To pin down the biaxial strain in the (100) plane at which Si5Ge3 (Amm2) had a density of 3.357 g/cm³, within 0.010 g/cm³, a series of PBE runs was made in CP2K 2026.2. Only a fixed set of settings was available for the simulations: -2, -1, 0, +1 and +2 %.

The search began at 0 %, which gave 3.439 g/cm³.

With the current value too high, the search drew on a basic fact: stretching a crystal usually lowers its density. Following it, the next run was made at +1 % and gave 3.385 g/cm³.

The change was in the right direction but too small, so +2 % was tried next and gave 3.332 g/cm³.

The target of 3.357 g/cm³ lay between the results for +1 % and +2 %, two neighbouring settings, but neither came within the tolerance. The closer of the two was +2 %, at 3.332 g/cm³. A straight line between the two results reached the target at about +1.5 %.

The following table gathers the runs described so far, from first to last.

| strain (%) | density (g/cm³) |
|---|---|
| 0 | 3.439 |
| 1 | 3.385 |
| 2 | 3.332 |